Search over biaxial strain in the (0001) plane for WMoN2 (P3m1): the density should come to 12.972 g/cm³ within 0.020 g/cm³. Calculations: PBE, VASP. Runs are limited to -2.4, -1.6, -0.8 and 0 %.

Initial setting 0 % gives 12.516 g/cm³.

The last result is too low, and stretching a crystal usually lowers its density. The next run therefore uses −0.8 % and gives 12.661 g/cm³.

From a linear estimate, the target lies at about −2.52 %. Running the nearest setting, −2.4 %: 12.961 g/cm³.

That is near enough to 12.972 g/cm³, so the search ends after three runs.